Candidates from 13 crystals that contain mercury are calculated one by one with PET-MAD-S 1.6 in UPET 0.3.1 until one has a Young's modulus of 73.7 GPa within 1.0 GPa. The table lists the mean nearest-neighbour distance of each candidate from previous calculations.

```
candidate,mean nearest-neighbour distance (Å)
Cd3Hg2Te4S (Cm),2.725
CaHgBr3 (R3c),2.935
ZnHg4S5 (R3m),2.487
MgZn5Hg2Te8 (P3m1),2.687
MgZnCdHgSe4 (Aem2),2.528
Zn4HgS5 (I-4m2),2.360
Mg3ZnCd2Hg2Se8 (Cm),2.560
Zn2Cd3HgS6 (P3m1),2.442
Hg3Te2Se (Imm2),2.743
HgCdSe2 (P-4m2),2.665
MgZn2Hg3S6 (P3m1),2.430
MgZnCd6Hg2Te10 (Pm),2.794
Hg3PtTeSe3 (P4/mmm),2.836
```

Earlier results for crystals that contain mercury show that those with a larger mean nearest-neighbour distance mostly have a lower Young's modulus, which guides the choice.

For the first candidate, HgCdSe2, the Young's modulus is 37.6 GPa.

Too low. The next candidate has a smaller mean nearest-neighbour distance: Zn4HgS5, at 2.360 Å, gives 74.1 GPa.

The search therefore ends here, with this crystal as the one sought.